Finding the pressure that gives ZrO2 (fluorite) the wanted band gap

The question addressed here is at which pressure the band gap of ZrO2 (fluorite) reaches 4.766 eV, within 0.009 eV, and calculations with VASP at the G0W0@PBE level are used to answer it. The geometries entering these calculations stem from an earlier relaxation with PBE. Only the settings 0, 3, 6 and 9 GPa are accessible to the calculations, which restricts the comparison to these points.

The first run, at 0 GPa, gives 4.702 eV. A value that is too low at the very end of the range leaves only the settings on one side to be tried, and the search accordingly moved to 6 GPa, where the result was 4.790 eV. On a linear estimate the target lies at about 4.4 GPa, and at 3 GPa, the nearest setting available, one obtains 4.745 eV. The target of 4.766 eV falls between the results for 3 GPa and 6 GPa, two neighbouring settings, and since neither is within the tolerance, the search concluded without a match. The closest result is that of 3 GPa, at 4.745 eV, while a straight line between the two points meets the target at about 4.4 GPa.